Task: among 11 crystals of three elements, find one with a band gap of 0.947 eV, within 0.080 eV. Method: WC. Program: ABINIT 10.8.3. One candidate per run. These calculations start from structures relaxed with another method, PBE.

The table gives the known mean atomic mass of each candidate.

| candidate | structure | mean atomic mass (u) |
|---|---|---|
| TaNbC2 | R-3m | 74 |
| GeSnO4 | P-42_1m | 43 |
| Zr2TaC3 | I4/mmm | 67 |
| LiNbS3 | R3c | 39 |
| NaCu4S4 | P-3m1 | 45 |
| SrTiO3 | Amm2 | 37 |
| Li3PSe4 | I-42m | 46 |
| Li5Br4Cl | I4/mmm | 39 |
| TiSiO4 | Cmmm | 23 |
| GeSnO4 | I-4m2 | 43 |
| ZrHf4C5 | I4/mmm | 87 |

For crystals of three elements, earlier results link mean atomic mass and band gap. A higher mean atomic mass mostly comes with a smaller band gap. The choice below follows this.

The first candidate, NaCu4S4, gives 0.000 eV. Below the target. Next candidate: SrTiO3, with a lower mean atomic mass of 37 u. Result: 1.981 eV. The last result is too high, so the search moves to a higher mean atomic mass. GeSnO4 (I-4m2) (43 u) gives 0.927 eV. It meets the target of 0.947 eV within the tolerance. The search stops after three runs.